Task: determine the biaxial strain in its plane for which the minimum direct gap of GeSe (single layer) equals 1.416 eV to within 0.020 eV, using HSE06@PBE calculations in GPAW. The crystal structures had previously been relaxed with PBEsol. Calculations can only be run at the following settings: 0, +0.8, +1.6 and +3.2 %.

A first calculation at 0 % yields 1.250 eV.

Since the first run was already at an end of the range and came out too low, all remaining settings lie on one side. +1.6 % is next and gives 1.415 eV. This falls within the tolerance, which ends the search.